# Searching over pressure for a target mean nearest-neighbour distance in Co4NiRh (P3m1)

Here we search for one setting. What pressure brings the mean nearest-neighbour distance of Co4NiRh (P3m1) to 2.441 Å? We accept any result within 0.001 Å. The runs use VASP with PBEsol. The answer must come from the settings we can actually run. Those are 0, 2, 4 and 6 GPa, and only those.

We begin with a run at 0 GPa. It returns 2.448 Å.

So far the value is too high. Since pressure usually brings the atoms closer together, the search moves to 2 GPa. That run gives 2.442 Å. That meets the tolerance. No further runs are needed.